### Finding a crystal with a target formation energy among crystals of space group Cm that contain tellurium

We search 15 crystals of space group Cm that contain tellurium for a formation energy of -0.275 eV/atom, within 0.020 eV/atom, and calculate the formation energy for one candidate at a time with PBEsol in VASP. For every candidate, the mean atomic mass is already known. The table shows these values.

```json
[
  {"candidate": "Cd3HgTe2S2", "mean atomic mass (u)": 107.14},
  {"candidate": "Hg6TeSe2S3", "mean atomic mass (u)": 132.11},
  {"candidate": "Sn2Sb2Te5", "mean atomic mass (u)": 124.33},
  {"candidate": "Pb2Bi2Te5", "mean atomic mass (u)": 163.37},
  {"candidate": "Mg2ZnHgTe4", "mean atomic mass (u)": 103.12},
  {"candidate": "Ge2Bi2Te5", "mean atomic mass (u)": 133.47},
  {"candidate": "Al2GaCd3Bi3Te3", "mean atomic mass (u)": 122.55},
  {"candidate": "Mg3ZnTe4", "mean atomic mass (u)": 81.09},
  {"candidate": "MgMnTeSe", "mean atomic mass (u)": 71.45},
  {"candidate": "CdSnPbTe3", "mean atomic mass (u)": 136.85},
  {"candidate": "Sn2Bi2Te5", "mean atomic mass (u)": 143.71},
  {"candidate": "Ca2Sn2Te3Se3", "mean atomic mass (u)": 93.73},
  {"candidate": "Hg2TeS", "mean atomic mass (u)": 140.21},
  {"candidate": "MnZnTeSe", "mean atomic mass (u)": 81.72},
  {"candidate": "Zn2Cd2SnTe5", "mean atomic mass (u)": 111.23}
]
```

The choice follows a trend from earlier results. In crystals of space group Cm that contain tellurium, the formation energy is mostly higher when the mean atomic mass is higher.

The search opens with Mg2ZnHgTe4, which gives -0.526 eV/atom.

Because the result is too low, we move to a higher mean atomic mass and choose Ge2Bi2Te5 (133.47 u). Its result is -0.097 eV/atom.

Drawing a straight line through the last two points, we find the target at a mean atomic mass of roughly 120.88 u. We choose Al2GaCd3Bi3Te3, whose mean atomic mass of 122.55 u lies closest, and obtain -0.140 eV/atom.

This is above the target, so we pick a crystal with a lower mean atomic mass next: Cd3HgTe2S2, with a mean atomic mass of 107.14 u. It gives -0.363 eV/atom.

A straight line through the last two results places the target at a mean atomic mass of about 113.22 u. Of the remaining candidates, Zn2Cd2SnTe5 comes closest (111.23 u), and it gives -0.271 eV/atom.

The search stops here, after five runs, because this crystal meets the target closely enough.